Among 10 crystals of space group C2/m, one with a formation energy of -2.1368 eV/atom to within 0.1000 eV/atom was sought. Candidates were calculated one at a time with PBEsol in the unnamed code. Each candidate's mean atomic mass, known before the search, is shown below.

```
candidate   mean atomic mass (u)
Cs3La2LuS6                 86.99
Na2Cu2TeO6                 36.06
Sc5InN6                    35.30
Li2VGaO4                   24.82
SrHfC4                     52.36
NaAl3Ag2O6                 34.64
Sc2O3                      27.58
Ba2Ag2O3                   76.91
ZrTiO4                     33.85
YGa4N5                     43.78
```

For crystals of space group C2/m, earlier results indicate that the formation energy is mostly higher where the mean atomic mass is higher. This relation was used to choose candidates.

1. First in line is Ba2Ag2O3, yielding -1.5367 eV/atom.
2. The value lies above the target. The search therefore moves to SrHfC4, whose mean atomic mass of 52.36 u is lower, and obtains 0.0295 eV/atom.
3. With SrHfC4, the result departs from the target instead of approaching it, so the mean atomic mass cannot be the only factor. As the value is above the target, Li2VGaO4 is chosen next for its lower mean atomic mass of 24.82 u, and it gives -2.1365 eV/atom.

Hence this crystal is the one being looked for, and no further candidates need to be examined.